## Finding the biaxial strain in the (010) plane that gives ScAl2GaN4 (Pm) a chosen electronic permittivity

Our target is an electronic permittivity of 5.608 for ScAl2GaN4 (Pm), with a tolerance of 0.010. The setting we vary is the biaxial strain in the (010) plane, and each run uses PBEsol in VASP. Runs are limited to 0, +1.5, +3 and +4.5 %, and no other setting can be chosen.

A first run at 0 % yields 5.565. Since the first run already sat at one end of the range and fell short, the search can only continue in one direction. The next run uses +1.5 % and returns 5.611. With that, the target is reached within the tolerance and the workflow stops. Exactly 5.608 would correspond to about +1.40 %, interpolated between the runs.